Tuning of the mean nearest-neighbour distance of C (diamond) by pressure

The pressure at which the mean nearest-neighbour distance of C (diamond) reaches 1.533 Å within 0.001 Å is sought. It is determined by PBEsol calculations with GPAW 26.7.0. Runs are restricted to 0, 2, 4, 6 and 8 GPa, and no other settings can be used.

A first run is made at 0 GPa, giving 1.538 Å.

It is known that pressure usually brings the atoms closer together. With the current value too high, 4 GPa was therefore chosen next, and 1.533 Å was obtained.

This result lies within the tolerance of the target value, so no further runs were made.